## Searching crystals of space group Pmn2_1 for a wanted formation energy

Here we search 9 crystals of space group Pmn2_1 for one whose formation energy comes to −0.22 eV/atom within 0.03 eV/atom. Calculations with LDA in SIESTA are run for one candidate at a time. For each candidate, the mean nearest-neighbour distance is known from previous calculations. These values are collected here.

```
candidate  mean nearest-neighbour distance (Å)
Cd2TeSe                                 2.6643
Sn2AsF                                  2.5031
TiCoSiGe                                2.3772
PtWSe4                                  2.5059
CoPtSiGe                                2.3618
NbWTe4                                  2.7572
Li2CdSiO4                               1.7729
MgZn2S3                                 2.3309
CoNiSi2                                 2.2434
```

Our choice was guided by earlier results for crystals of space group Pmn2_1, which show that those with a larger mean nearest-neighbour distance mostly also have a higher formation energy.

We start with Li2CdSiO4. Its formation energy is −2.49 eV/atom. The result is below the target. Following the rule of thumb, we turn to a larger mean nearest-neighbour distance and try Cd2TeSe (2.6643 Å), which gives −0.41 eV/atom. A straight line through the last two results puts the target at a mean nearest-neighbour distance of about 2.7457 Å. Of the candidates left, NbWTe4 comes nearest, with 2.7572 Å, and it gives −0.24 eV/atom. So this is the crystal that was sought, and the search ends at this point.